Finding the share of S replaced by Br that gives TiS2 (CdI2 type) a chosen lattice parameter c

At what share of S replaced by Br does the lattice parameter c of TiS2 (CdI2 type) come to 5.8201 Å, give or take 0.0090 Å? This search answers the question with r2SCAN+rVV10 calculations run in the unnamed plane-wave code. Runs are available at 0, 5.56, 12.5 and 25 % and at no other settings.

The first run, at 0 %, gives 5.7409 Å. With the starting setting at the edge of what is available and its result below the target, the search can only proceed in one direction. It moves to 12.5 %, where the calculation returns 5.8828 Å. From the last two results, a linear estimate places the target at roughly 7.0 %. The run at 5.56 %, the nearest available setting, yields 5.8168 Å. The result is close enough to the target of 5.8201 Å, and no further runs are needed.